### Finding the thickness of a film with (001) faces at which HfTe2 (Fd-3m) reaches the wanted electron affinity

The question here is at which thickness of a film with (001) faces the electron affinity of HfTe2 (Fd-3m) reaches 4.494 eV, within 0.030 eV. I answered it with r2SCAN calculations in VASP 6.6.1. I should say that runs are possible at 5.6, 8.4, 11.3 and 14.1 Å and at nothing in between.

The first setting tried was 8.4 Å, and it gave 4.943 eV.

That is too high, and from one run alone it isn't clear which way to go, so the second run was at 5.6 Å. It gave 4.499 eV. This result is close enough to 4.494 eV, so no further runs are needed. The search took two runs in total.